**Selecting from crystals of space group Imm2 by minimum direct gap**

We look among 10 crystals of space group Imm2 for one with a minimum direct gap of 1.432 eV, within 0.050 eV. The minimum direct gap is calculated for one candidate at a time, with PBEsol in VASP 6.6.1.

Earlier calculations give the volume per atom of each candidate:

\begin{tabular}{lr}
\hline
candidate & volume per atom (Å³) \\
\hline
Zn3Te2Se & 26.0 \\
Si3Ge2Sn & 23.1 \\
Nb2Sn2Pb4O13 & 14.2 \\
Al2InAs2P & 23.7 \\
AgAu3Bi4O8 & 17.6 \\
Al3SbP2 & 23.0 \\
Al2InP3 & 21.9 \\
Ba5In4Te4S7 & 30.7 \\
Al2Ga3Sb3As2 & 26.3 \\
Al3AsP2 & 21.2 \\
\hline
\end{tabular}

For crystals of space group Imm2, volume per atom and minimum direct gap mostly move in opposite directions in earlier results. A larger volume per atom therefore suggests a smaller minimum direct gap.

The search begins with Nb2Sn2Pb4O13, which gives 1.851 eV. This is too high, so a crystal with a larger volume per atom is next: AgAu3Bi4O8, with 17.6 Å³. It gives 1.384 eV. The result is close enough to 1.432 eV, so this is the crystal looked for.